The target is a band gap of 9.63 eV for SiO2 (P6_222), within 0.04 eV. The setting to vary is the biaxial strain in the (10-10) plane. Each run uses GLLB-SC in GPAW. Before these calculations, the structures were relaxed with r2SCAN. We can run the calculation at -1.2, 0, +1.2 and +2.4 % only.

Start at 0 %. The result is 9.83 eV. Too high. One point cannot show the direction. We try +2.4 % and get 9.53 eV. The last two runs give a straight line. It reaches the target at about +1.6 %. We run at +1.2 %, the nearest setting, and get 9.71 eV. The target 9.63 eV lies between the results for +1.2 % and +2.4 %. Neither result is within the tolerance. The closest is +1.2 %, with 9.71 eV. A straight line between the two results reaches the target at about +1.7 %.